Which of 14 crystals that contain yttrium has a band gap of 1.7 eV, within 0.1 eV? To find out, we calculate the band gap with BEEF-vdW in VASP 6.6.1, one candidate at a time.

Earlier calculations already give the formation energy of each candidate, as listed in the following table.

<table>
<tr><th>candidate</th><th>structure</th><th>formation energy (eV/atom)</th></tr>
<tr><td>Y2Sc2O</td><td>P4/mmm</td><td>−1.16</td></tr>
<tr><td>YCuO2</td><td>P6_3/mmc</td><td>−2.49</td></tr>
<tr><td>LaYSi2O7</td><td>C2</td><td>−3.29</td></tr>
<tr><td>Y3Al4Ni</td><td>Im-3m</td><td>−0.22</td></tr>
<tr><td>YAl4Ni3</td><td>Im-3m</td><td>−0.10</td></tr>
<tr><td>Y2TaN3O</td><td>Immm</td><td>−1.71</td></tr>
<tr><td>BaYSe2F</td><td>P4/mmm</td><td>−2.63</td></tr>
<tr><td>Y2Si2Se7</td><td>C2/m</td><td>−0.89</td></tr>
<tr><td>Y3InO</td><td>Pm-3m</td><td>−1.44</td></tr>
<tr><td>YAgO2</td><td>P6_3/mmc</td><td>−2.38</td></tr>
<tr><td>YAu2</td><td>I4/mmm</td><td>−0.84</td></tr>
<tr><td>Y3AlO</td><td>Pm-3m</td><td>−1.39</td></tr>
<tr><td>Y2CuAgO4</td><td>P-3m1</td><td>−2.43</td></tr>
<tr><td>Y2CuAgO4</td><td>P-6m2</td><td>−2.43</td></tr>
</table>

For crystals that contain yttrium, earlier results show that the formation energy and the band gap mostly move in opposite directions, so that a higher formation energy goes with a smaller band gap. We used this trend to pick the next candidate.

The first candidate is Y2TaN3O, and its band gap comes out as 0.4 eV. This is too low, so we next take a crystal with a lower formation energy: BaYSe2F, whose formation energy is −2.63 eV/atom. It gives 1.7 eV. That matches the target of 1.7 eV, and so this crystal is the one sought. The search took two runs in total.